For Ag6AsPS6 (R3), we search for the pressure at which the lattice parameter c equals 8.8405 Å within 0.0100 Å. All runs use r2SCAN+D3(BJ) in VASP. Only 0, 0.5, 1 and 1.5 GPa are available as settings for the runs.

We start at 0 GPa and obtain 8.9262 Å. We know that pressure usually shortens the lattice parameters. With the current value too high, this points to 0.5 GPa, which yields 8.8355 Å. That is close enough to the target 8.8405 Å, and the search ends. It takes two runs in total.